At which biaxial strain in the (0001) plane does LaAgSO (P3m1) reach a band gap of 0.40 eV, within 0.01 eV? We answer that by running RPBE calculations in Quantum ESPRESSO. The atomic positions and cells were relaxed with PBE first. We can only run it at -1.6, -0.8, 0, +0.8 and +1.6 %, so those are the settings to pick from.

Our first run is at 0 %, and it comes out at 0.34 eV. That's too low, and from one run we can't tell which way to go, so we try -0.8 %. It gives 0.27 eV.

From a straight line through the last two runs, the target should be around +0.69 %. We run at +0.8 %, the nearest available setting, and get 0.40 eV. That's within the tolerance of the target, so we can stop here.